Which of the films that contain tantalum has the density of states near the Fermi level we want?

I look among 15 films that contain tantalum for one with a density of states near the Fermi level of 0.27 states/eV per atom, within 0.03 states/eV per atom. Each candidate is calculated separately with PBE in VASP. Earlier calculations give the mean nearest-neighbour distance for each candidate, as listed here.

```
candidate,crystal structure,film,mean nearest-neighbour distance (Å)
TaNb2Mo(010),–,"9 Å, Ta at the surface",2.779
Ta2Co(101),I4/mcm,9.7 Å,2.516
Ta2NbC3(110),–,"10 Å, Nb at the surface",2.168
Ta4V2C3(10-10),–,"8 Å, V at the surface",2.115
Ta3Nb2W5(100),–,"8 Å, Nb at the surface",2.695
TaAl(11-20),WC type,7.3 Å,2.772
TaSiC2(11-20),R3m,4.8 Å,1.897
TaC(001),–,"13 Å, Ta at the surface",2.184
TaWSi4(100),Cmmm,4.6 Å,2.577
Hf2Ta5B7(110),–,"11 Å, Hf at the surface",2.283
TaNbW3(110),I4mm,6.8 Å,2.721
TiTaSi2(010),–,"8 Å, Ta at the surface",2.634
TaWN2(010),Pmc2_1,17.5 Å,2.182
Ta3Co2Mo(110),Fmm2,6.4 Å,2.504
TaAlW2(010),–,"9 Å, Al at the surface",2.693
```

I choose the candidates using a trend from earlier results: among films that contain tantalum, the density of states near the Fermi level is mostly higher where the mean nearest-neighbour distance is larger.

1. My first calculation is for TaWN2(010), which gives 0.42 states/eV per atom.
2. The result is above the target. I therefore choose Ta4V2C3(10-10), with a smaller mean nearest-neighbour distance of 2.115 Å, and get 0.69 states/eV per atom.
3. The result for Ta4V2C3(10-10) moved away from the target, against the rule of thumb, so mean nearest-neighbour distance is not all that counts. I continue the search. Since the value is too high, I move to TaSiC2(11-20), whose mean nearest-neighbour distance is smaller at 1.897 Å. The result is 0.29 states/eV per atom.

It matches the target of 0.27 states/eV per atom within the tolerance, so this is the crystal I was looking for.